This search looks for the strain along [001] under uniaxial stress that gives LiZnFe2As2 (P4mm) a density of 6.470 g/cm³, within 0.005 g/cm³. Each run is a calculation with PBE in the unnamed plane-wave code. Runs were possible at a fixed set of values, namely -1, 0, +1 and +2 %.

A first run at 0 % returns 6.438 g/cm³. A known effect guides the next step: stretching a crystal usually lowers its density. The value so far is too low. So the search moves to −1 %. That run gives 6.471 g/cm³. The value at −1 % is 6.471 g/cm³, close enough to 6.470 g/cm³. The whole search needed two runs.